Calculations with PBEsol in ABINIT 10.8.3 locate the strain along [111] under uniaxial stress at which the density of HfN (rock salt) comes to 14.02 g/cm³, accepting a deviation of 0.01 g/cm³. We compute this quantity only at -0.8, 0, +0.8 and +1.6 %.

The search begins at 0 %, which yields 14.06 g/cm³. With the current value too high, we turn to +1.6 %, because stretching a crystal usually lowers its density. This run yields 13.98 g/cm³. The straight line through the two most recent points crosses the target at roughly +0.80 %. Running at +0.8 %, as close as the settings allow, gives 14.02 g/cm³. This run satisfies the tolerance and completes the search.

The complete set of runs, in the order we ran them, is as follows.

```
strain (%)	density (g/cm³)
0	14.06
1.6	13.98
0.8	14.02
```